Search over the biaxial strain in the (001) plane for Y2SiGeO7 (Cm), target mean nearest-neighbour distance 1.789 Å, tolerance 0.001 Å. Method PBEsol, program VASP 6.6.1. Available settings for the runs: -1, 0, +1 and +2 %. No other values can be run.

The first calculation, at 0 %, yields 1.783 Å. With the value too low, +2 % is taken next, since stretching a crystal usually moves its atoms apart. Obtained: 1.789 Å. The run at +2 % gives 1.789 Å, which meets the target. Runs made: two runs.